## Which of the crystals of the Cu3Au type meets a target minimum optical phonon frequency

To find a minimum optical phonon frequency of 111 cm⁻¹, within 5 cm⁻¹, among 11 crystals of the Cu3Au type, we evaluate the candidates one at a time with MACE-MPA-0 in MACE. The following table reports the mean nearest-neighbour distance of each candidate as known from earlier calculations.

| candidate | mean nearest-neighbour distance (Å) |
|---|---|
| Cs3Sr | 5.14 |
| NbW3 | 2.91 |
| GaNi3 | 2.53 |
| AlFe3 | 2.56 |
| Ni3Ge | 2.53 |
| Fe3Au | 2.67 |
| Co3Pd | 2.58 |
| MnCu3 | 2.62 |
| PtMo3 | 2.81 |
| TaCu3 | 2.70 |
| TiAl3 | 2.80 |

For crystals of the Cu3Au type, earlier results link a larger mean nearest-neighbour distance to a lower minimum optical phonon frequency in most cases, and the search relies on this link. A calculation for NbW3, the first candidate, yields 52 cm⁻¹. That is too low, so the next candidate has a smaller mean nearest-neighbour distance: GaNi3, at 2.53 Å. It gives 158 cm⁻¹. The last two results, joined by a straight line, reach the target at a mean nearest-neighbour distance of about 2.70 Å. Next comes TaCu3, the closest left at 2.70 Å, which gives 70 cm⁻¹. From the last two results, a linear estimate places the target at a mean nearest-neighbour distance of about 2.62 Å. We choose MnCu3, whose mean nearest-neighbour distance of 2.62 Å is nearest, and obtain 147 cm⁻¹. Too high, so we pick a crystal with a larger mean nearest-neighbour distance. The choice is Fe3Au, at 2.67 Å, which gives 110 cm⁻¹. With this result, the search has found the crystal it looks for.